Among 16 films that contain germanium, which one reaches an ionisation energy of 8.281 eV within 0.100 eV? The ionisation energy is calculated for a single candidate at a time, using PBEsol in Quantum ESPRESSO.

For each candidate, the band gap is available from previous calculations and is listed below.

```json
[
  {"candidate": "GeSnTeS(11-20)", "crystal structure": "R3m", "film": "6.2 Å", "band gap (eV)": 0.339},
  {"candidate": "Si3Ge2C(100)", "crystal structure": "I-4m2", "film": "5.5 Å, H-capped", "band gap (eV)": 0.467},
  {"candidate": "Li2GeO3(100)", "crystal structure": "Cmc2_1", "film": "14.4 Å", "band gap (eV)": 3.735},
  {"candidate": "Ge5Te2Se2S(11-20)", "crystal structure": "R3m", "film": "6.0 Å", "band gap (eV)": 0.526},
  {"candidate": "Si2GeC(100)", "crystal structure": "Pmn2_1", "film": "6.8 Å", "band gap (eV)": 0.334},
  {"candidate": "Ge15P2N18(0001)", "crystal structure": "–", "film": "8 Å, P at the surface", "band gap (eV)": 1.005},
  {"candidate": "K2GeF6(10-10)", "crystal structure": "P-3m1", "film": "19.5 Å", "band gap (eV)": 5.969},
  {"candidate": "SiGeSn(100)", "crystal structure": "C2/m", "film": "6.2 Å, H-capped", "band gap (eV)": 0.988},
  {"candidate": "GeSiC2(11-20)", "crystal structure": "R3m", "film": "7.9 Å, H-capped", "band gap (eV)": 2.079},
  {"candidate": "GeSnSb2Te3Se2(010)", "crystal structure": "Cm", "film": "11.8 Å", "band gap (eV)": 0.572},
  {"candidate": "Ge2TeSe(11-20)", "crystal structure": "R3m", "film": "8.1 Å", "band gap (eV)": 0.569},
  {"candidate": "HfGeO4(001)", "crystal structure": "P2/c", "film": "9.9 Å", "band gap (eV)": 2.617},
  {"candidate": "Si2GeN4(100)", "crystal structure": "P2_1/m", "film": "13.5 Å", "band gap (eV)": 1.232},
  {"candidate": "TiGeO4(001)", "crystal structure": "P-42_1m", "film": "17.6 Å", "band gap (eV)": 1.497},
  {"candidate": "SiGeO4(001)", "crystal structure": "C2", "film": "19.0 Å", "band gap (eV)": 2.811},
  {"candidate": "Ge4H(111)", "crystal structure": "–", "film": "13 Å, H-capped, H at the surface", "band gap (eV)": 0.311}
]
```

Previous results for films that contain germanium point to a simple trend, in which those with a larger band gap mostly also have a higher ionisation energy. The choice of candidates follows this trend.

We start with Si2GeN4(100), which gives 6.925 eV.

The value is too low. SiGeO4(001) has a larger band gap, namely 2.811 eV, so it comes next, giving 8.268 eV.

This is the crystal we were looking for, and the search ends here.